Finding the strain along [1-100] under uniaxial stress that gives ZnSnO3 (R3c) a wanted band gap

For ZnSnO3 (R3c), we look for the strain along [1-100] under uniaxial stress that brings the band gap to 3.950 eV, within 0.009 eV. Each setting is calculated with DSH, using VASP 6.6.1. Before these calculations, the structures had been relaxed with HSE06. The available settings are 0, +1.2, +2.4 and +3.6 %. Runs at other values are not possible.

Run 1 is at 0 %. It gives 4.036 eV. First run: extreme setting, value too high. Only the settings on one side remain, so +2.4 % comes next. Result: 3.951 eV. This is within the tolerance, so the search stops here.